Crystals of space group R3c: selecting by formation energy

Which of these 11 crystals of space group R3c has a formation energy of -0.86 eV/atom, within 0.08 eV/atom? Each candidate is calculated in turn, with PBEsol in GPAW 26.7.0.

Below is the volume per atom for each candidate, taken from earlier calculations.

\begin{tabular}{lr}
\hline
candidate & volume per atom (Å³) \\
\hline
ScGaO3 & 10.72 \\
TiRuO3 & 10.01 \\
Ag3PO3 & 13.27 \\
HfZnO3 & 11.50 \\
LiNbSe3 & 21.51 \\
AlInS3 & 19.25 \\
AlInO3 & 10.25 \\
AlInSe3 & 22.62 \\
SrHgBr3 & 34.54 \\
SnPbO3 & 13.56 \\
CsPbF3 & 21.70 \\
\hline
\end{tabular}

In crystals of space group R3c, the formation energy is mostly higher where the volume per atom is larger. Earlier results show this, and we use it to choose. First candidate: TiRuO3, giving -2.07 eV/atom. The last result is too low. So a crystal with a larger volume per atom is next: LiNbSe3, with 21.51 Å³. It gives -0.76 eV/atom. The result is above the target. So the next pick is AlInS3, with a smaller volume per atom of 19.25 Å³. It gives -0.83 eV/atom. The result is within the tolerance. The search ends with this crystal.